**Screening crystals with the hcp structure by minimum optical phonon frequency**

Using SIESTA at the vdW-DF-cx level, we looked for a crystal among 9 crystals with the hcp structure whose minimum optical phonon frequency is 48.84 cm⁻¹, within 5.00 cm⁻¹, one calculation at a time.

Previous calculations provide the mean nearest-neighbour distance for every candidate, listed below.

```
candidate	mean nearest-neighbour distance (Å)
Cu	2.532
Cd	2.950
In	3.350
Au	2.908
Mg	3.180
Ag	2.893
Os	2.678
Ti	2.851
Tl	3.432
```

Going by earlier results for crystals with the hcp structure, candidates with a larger mean nearest-neighbour distance should mostly have a lower minimum optical phonon frequency, so the choice is made on that basis.

We began with Ag, which gives 75.11 cm⁻¹. The result is above the target, so we moved to Cd, whose mean nearest-neighbour distance is larger at 2.950 Å. It gives 36.25 cm⁻¹. A linear estimate from the last two points suggests a mean nearest-neighbour distance near 2.932 Å. The closest remaining candidate is Au, at 2.908 Å, giving 47.28 cm⁻¹. This crystal matches the target of 48.84 cm⁻¹, and the search stops.